Which of 13 crystals of space group P-3m1 has a density of states near the Fermi level of 0.600 states/eV per atom, within 0.030 states/eV per atom? This is found by calculations with PBE+rVV10L in VASP 6.6.1, one candidate at a time. The crystal structures were relaxed beforehand with PBEsol. This is a different method.

The mean atomic mass of each candidate is available beforehand. It is shown here.

<table>
<tr><th>candidate</th><th>mean atomic mass (u)</th></tr>
<tr><td>FeNiTe2</td><td>92.4</td></tr>
<tr><td>CuPtS2</td><td>80.7</td></tr>
<tr><td>PdPtS2</td><td>91.4</td></tr>
<tr><td>TiTa2Ru3</td><td>118.8</td></tr>
<tr><td>HfTi2N3</td><td>52.7</td></tr>
<tr><td>Zr2HfN3</td><td>67.2</td></tr>
<tr><td>CrMo3N4</td><td>49.5</td></tr>
<tr><td>TiNb2Ru3</td><td>89.5</td></tr>
<tr><td>TiAl2Ru3</td><td>67.5</td></tr>
<tr><td>TiAlMoC</td><td>45.7</td></tr>
<tr><td>Co2Rh</td><td>73.6</td></tr>
<tr><td>WMoN2</td><td>77.0</td></tr>
<tr><td>NiPtS2</td><td>79.5</td></tr>
</table>

Earlier results for crystals of space group P-3m1 show that those with a higher mean atomic mass mostly have a higher density of states near the Fermi level. This is used to guide the choice.

1. A first calculation is made for HfTi2N3. It gives 0.358 states/eV per atom.
2. This is too low. So a crystal with a higher mean atomic mass is taken next: TiAl2Ru3, with 67.5 u. It gives 0.597 states/eV per atom.

This is the crystal that was looked for, and the search ends.